The aim was to identify the share of Te replaced by Se at which HgTe (zinc blende) has a lattice parameter a of 6.389 Å, within 0.020 Å. To this end, r2SCAN calculations were carried out with the unnamed code. The available settings are restricted to 0, 25, 50, 75 and 100 %.

The first calculation, performed at 75 %, yielded 6.284 Å.

The first result is below the target, so a second point at 50 % was calculated to find the direction of change. A value of 6.382 Å was obtained. Agreement within the tolerance was thereby reached after two runs, and the search was ended.